### How to set the biaxial strain in the (0001) plane so that MoN (P6_3/mmc) reaches a chosen density

We want the biaxial strain in the (0001) plane at which MoN (P6_3/mmc) has a density of 9.13 g/cm³, give or take 0.02 g/cm³. The runs below use PBEsol in SIESTA 5.4.2. Only the following settings are available for the runs: -1, 0, +1 and +2 %.

A first calculation at 0 % comes out at 9.26 g/cm³. The value so far is too high. Since stretching a crystal usually lowers its density, the next setting to try is +1 %, and that gives 9.13 g/cm³. That is within the tolerance, so the search stops here.